The task is to find, among 8 crystals of space group C2, one whose band gap equals 0.9 eV to within 0.1 eV. Candidates are calculated one after another with r2SCAN, using VASP. Earlier calculations provide the formation energy of each candidate, as listed below.

| candidate | formation energy (eV/atom) |
|---|---|
| SiGe7Sn2C10 | 0.3712 |
| Ti2Ta2NbVSi12 | -0.4887 |
| Si8GeSn3 | 0.1222 |
| TiGe4SnO12 | -2.0440 |
| Lu3Y3Ta2O14 | -3.7332 |
| Zn2Cd3Sn3O8 | -1.2553 |
| AlGa3Cd2Se8 | -0.8017 |
| AlGa3In6P10 | -0.4280 |

The choice of candidates is guided by a trend seen in earlier results for crystals of space group C2, in which a higher formation energy is mostly accompanied by a smaller band gap.

For Lu3Y3Ta2O14, the first crystal examined, the result is 3.9 eV. With the value above the target, Zn2Cd3Sn3O8 is chosen for its higher formation energy of -1.2553 eV/atom. Its result is 1.0 eV. The search is complete: Zn2Cd3Sn3O8 gives 1.0 eV, close enough to 0.9 eV. In total, two runs were needed.